The aim is to identify the biaxial strain in the (001) plane for which Ba2TiSnO6 (Fm-3m) exhibits a minimum direct gap of 3.21 eV within 0.01 eV. The calculations employ WC as implemented in GPAW. The crystal structures entering these calculations had been optimized with PBEsol. Calculations could be carried out only at -2.25, -1.5, -0.75 and 0 %.

The search starts at 0 % and returns 3.06 eV. A result that is too low at the outermost setting leaves only one direction open. The subsequent run therefore used -0.75 %, for which the value was 3.13 eV.

A linear estimate based on the last two runs places the target near -1.61 %. The closest available setting is -1.5 %, which yields 3.19 eV. The last step went in the right direction but not far enough, so the next run is made further on, at -2.25 %. It gives 3.21 eV. With this result inside the tolerance, the search is complete after four runs in total.

All runs described above are collected in the table below, in chronological order.

| strain (%) | minimum direct gap (eV) |
|---|---|
| 0 | 3.06 |
| -0.75 | 3.13 |
| -1.5 | 3.19 |
| -2.25 | 3.21 |